**Determination of the biaxial strain in the (10-10) plane at which Y6ScInN8 (R-3m) attains a given band gap**

For Y6ScInN8 (R-3m), the band gap depends on the biaxial strain in the (10-10) plane. The aim is to find the setting that gives 0.27 eV within a tolerance of 0.01 eV, and LDA calculations in CP2K 2026.2 are used for this. The crystal structures had been relaxed with PBEsol before these calculations were made. The settings at which a calculation may be performed are restricted to -3, -2, -1 and 0 %.

A first run is made at -2 %, and a value of 0.20 eV is obtained. This is too low, and from a single run the direction of the next step cannot be known. A second run is therefore made at -3 %, giving 0.15 eV. From a linear estimate based on the last two results, the target should be reached near -0.6 %. The run is therefore made at -1 %, the closest setting available, and 0.24 eV is obtained. Drawing a straight line through the two most recent results places the target at about -0.3 %. The calculation is carried out at 0 %, the setting closest to this, giving 0.27 eV. The required value, 0.27 eV, is reproduced within the tolerance, and the search is concluded.